At which strain along [0001] under uniaxial stress does the minimum optical phonon frequency of ZrSn3S8 (R-3m) come to 14.6 cm⁻¹, within 0.7 cm⁻¹? We settle this by calculations with PET-OMat-S in UPET 0.3.1. Calculations are available only at the following settings: -0.8, 0, +0.8 and +1.6 %.

We begin at +1.6 % and obtain 29.6 cm⁻¹. Starting at the limit of the range, the first run gave too high a value. The remaining settings all lie on one side of it. Of these, +0.8 % comes next. Its run gives 26.5 cm⁻¹. Since the last step helped but fell short, we take a further step to 0 %, which gives 20.8 cm⁻¹. A linear estimate from the last two points puts the target near -0.87 %, so we run at -0.8 %, the closest setting, and obtain 14.9 cm⁻¹. The result lies within the tolerance of the target value, so no further runs are needed.